Biaxial strain in the (10-10) plane as a handle on the band gap of ZnCd3SeS3 (R3m)

We look for the biaxial strain in the (10-10) plane at which ZnCd3SeS3 (R3m) has a band gap of 1.12 eV, within 0.01 eV, using PBEsol+D3 in SIESTA. Only the settings 0, +0.8, +1.6 and +2.4 % are available for runs.

The first run, at 0 %, gives 1.26 eV. Since the first run already used a setting at the edge of the range and gave too high a value, only one direction is left. The run with +0.8 % gives 1.19 eV. From the last two runs, a linear estimate places the target at about +1.60 %. At +1.6 %, the nearest available setting, we obtain 1.12 eV. This result is close enough to 1.12 eV, so we stop here.